## The minimum direct gap of KYS2 (R-3m) as a function of pressure

The aim was to find the pressure at which the minimum direct gap of KYS2 (R-3m) came to 3.31 eV, within 0.01 eV. The runs used r2SCAN in VASP. Only a fixed set of settings was available for the simulations: 0, 2, 4 and 6 GPa.

A first calculation at 0 GPa yielded 3.47 eV. An extreme setting opened the search and produced a value above the target. The next step therefore went the only way left, to 2 GPa, where the result was 3.39 eV. A straight line through the last two runs reached the target at about 4.0 GPa. The nearest available setting was 4 GPa, which gave 3.31 eV. The value was within the tolerance of the target, which ended the search after three runs.